Locating the share of Se replaced by S at which TaCu3Se4 (P-43m) attains a given lattice parameter a

We seek the share of Se replaced by S at which the lattice parameter a of TaCu3Se4 (P-43m) equals 5.47 Å to within 0.01 Å. The calculations use PBEsol as implemented in the unnamed plane-wave code. Runs are limited to 0, 25, 50, 75 and 100 %, and no intermediate settings are available.

At 0 %, the starting point, the result is 5.59 Å. At the extreme setting used first, the value was too high. Settings on one side are therefore the only ones left, and 25 % was tried next. It gave 5.55 Å. From the last two runs, a linear estimate puts the target at roughly 75 %. The run at 75 %, the nearest available setting, gives 5.47 Å. This lies within the tolerance, and the search is complete after three runs in total.